The Grüneisen parameter of RuSe2 (Pa-3) is to be brought to 1.45, within 0.01, by a suitable choice of pressure. The calculations use PBEsol in VASP 6.6.1. Runs are possible at 0, 1.5, 3, 4.5 and 6 GPa, and not at any setting in between.

The first run, at 0 GPa, gives 1.53. The first run used a setting at one end of the available range, and its result was too high. Only settings on one side of it remain, so the next run uses 1.5 GPa, which gives 1.51.

Drawing a straight line through the two latest points puts the target at roughly 6.0 GPa. At 6 GPa, the nearest available setting, the result is 1.45. This is close enough to the target to fall within the tolerance, and the search finishes with three runs.

For reference, all of these runs are collected in the following table in the order they were carried out.

```json
[
  {"pressure (GPa)": 0, "Grüneisen parameter at 300 K": 1.53},
  {"pressure (GPa)": 1.5, "Grüneisen parameter at 300 K": 1.51},
  {"pressure (GPa)": 6, "Grüneisen parameter at 300 K": 1.45}
]
```